Task: find the pressure at which the elastic constant C44 of BP (zinc blende) reaches 220.46 GPa, within 2.00 GPa. Calculations with PBEsol in Quantum ESPRESSO answer this. Runs are possible only at 0, 5, 10 and 20 GPa.

Starting at 5 GPa gives 196.79 GPa. The value is below target. To find the direction, the next run is at 0 GPa: 187.57 GPa. A straight line through the last two runs reaches the target near 17.8 GPa. The nearest available setting, 20 GPa, gives 219.19 GPa. The result lies within the tolerance, and no further runs are needed.